# Matching the uniaxial stress of Si3N4 (P6_3/m) to a target value through the strain along [0001] under uniaxial stress

Calculations with PET-OMat-S in UPET are used to find the strain along [0001] under uniaxial stress at which Si3N4 (P6_3/m) has a uniaxial stress of −3.27 GPa, to within 0.70 GPa. Calculations are available for -1.5, -0.75, +0.75 and +1.5 % only.

A first run at +1.5 % gives 6.80 GPa. It is known that more stretching needs more tensile stress. As the current value is too high, −0.75 % is run next and gives −3.54 GPa. The target is thus met within the tolerance after two runs. For exactly −3.27 GPa, interpolation between the runs suggests a setting of about −0.691 %.